Choosing the biaxial strain in the (001) plane that gives Ca3SiSe (Imma) a target minimum direct gap

The task: find the biaxial strain in the (001) plane at which Ca3SiSe (Imma) has a minimum direct gap of 0.26 eV, give or take 0.01 eV. Each trial is a PBEsol calculation run in SIESTA 5.4.2. A relaxation with r2SCAN provided the crystal structures for these calculations. Only the settings -3, -2, -1 and 0 % are open to us, so we work with these.

The first run, at 0 %, gives 0.43 eV. We began at one end of the range and got a value above the target. The search can only continue in one direction now. Trying -1 % gives 0.37 eV. A straight line through the last two runs reaches the target at about -2.8 %. The nearest available setting is -3 %, and it gives 0.26 eV. The result falls within the tolerance, so the search is finished after three runs.